**Matching a wanted formation energy with one of the crystals that contain hafnium**

The task: among 9 crystals that contain hafnium, find one with a formation energy of -1.541 eV/atom, within 0.100 eV/atom. Each candidate takes a PBEsol calculation in VASP, run one after another. Here is the mean nearest-neighbour distance of each candidate, as found in earlier calculations.

| candidate | structure | mean nearest-neighbour distance (Å) |
|---|---|---|
| ZrHfN2 | Fdd2 | 2.247 |
| Hf3Ti3Cr2N8 | Immm | 2.085 |
| Ba2HfO4 | I4/mmm | 2.243 |
| Hf3TiO8 | Immm | 2.008 |
| Hf2VN3 | P-3m1 | 2.171 |
| Zr3Hf2C2N3 | Immm | 2.264 |
| Ba4ZrHf2TiO12 | P4/mmm | 2.200 |
| HfSnTe4 | Imma | 2.880 |
| ZrHf3C4 | Pm-3m | 2.311 |

Among crystals that contain hafnium, a larger mean nearest-neighbour distance mostly goes with a higher formation energy, according to earlier results. This helps us choose.

First comes Hf2VN3: -1.667 eV/atom.

Too low. We pick a crystal with a larger mean nearest-neighbour distance, Ba4ZrHf2TiO12 (2.200 Å), and get -3.427 eV/atom.

This is a step in the wrong direction: Ba4ZrHf2TiO12 breaks the rule of thumb. More than mean nearest-neighbour distance matters here, and we keep looking. Since the value is too low, the next candidate has a larger mean nearest-neighbour distance: HfSnTe4 with 2.880 Å, giving -0.419 eV/atom.

Since the value is too high, the next candidate has a smaller mean nearest-neighbour distance: Zr3Hf2C2N3 with 2.264 Å, giving -1.622 eV/atom.

This is the crystal we were looking for.